## Finding the biaxial strain in the (001) plane that gives Mn3Ga2Co6Si (I4/mmm) a chosen volume per atom

At which biaxial strain in the (001) plane does the volume per atom of Mn3Ga2Co6Si (I4/mmm) reach 11.073 Å³, within 0.008 Å³? PBEsol calculations in VASP 6.6.1 answer this. Runs are possible at -1, -0.5, 0, +0.5 and +1 %, and at no other setting.

At 0 %, the first calculation yields 11.016 Å³.

The current result is too low. We use the fact that stretching a crystal usually gives it more volume and choose +0.5 % as the next setting. This run gives 11.057 Å³.

The last step went the right way but not far enough, so we go on to +1 %. It gives 11.099 Å³.

The target 11.073 Å³ lies between the results for +0.5 % and +1 %, which are neighbouring settings, but neither result falls within the tolerance. The closest is +0.5 %, with 11.057 Å³. A straight line between the two results reaches the target at about +0.69 %.